The strain along [11-20] under uniaxial stress at which Ge (P6_3/mmc) attains a density of 4.87 g/cm³, within 0.01 g/cm³, is sought through calculations with RPBE in GPAW. Values exist only at 0, +1, +2 and +3 %, with no intermediate settings.

Run one, at +2 %, gives 4.84 g/cm³. It is known that stretching a crystal usually lowers its density. As the value obtained so far is too low, +1 % is chosen next and yields 4.87 g/cm³. As this lies within the tolerance, no further runs are needed. The search took two runs.